Tuning the ionisation energy of GaSb (zinc blende) by thickness of a film with (110) faces

Which thickness of a film with (110) faces gives GaSb (zinc blende) an ionisation energy of 4.98 eV, within 0.02 eV? Runs with LDA in VASP are used to find it. Runs are available only at 4.3, 8.6, 12.8 and 17.1 Å.

Starting at 17.1 Å, the calculation gives 4.63 eV. The starting setting was the most extreme one available. Its value fell short of the target. Settings on the far side do not exist, so the search moved the other way. With 12.8 Å, the value is 4.65 eV. The last step went the right way but not far enough. The next run is at 4.3 Å. It gives 4.98 eV. The search finished after three runs. The last result is within the tolerance.

The following table gives every run from the text above. The rows follow the order of the runs.

```
thickness (Å)  ionisation energy (eV)
17.1                             4.63
12.8                             4.65
4.3                              4.98
```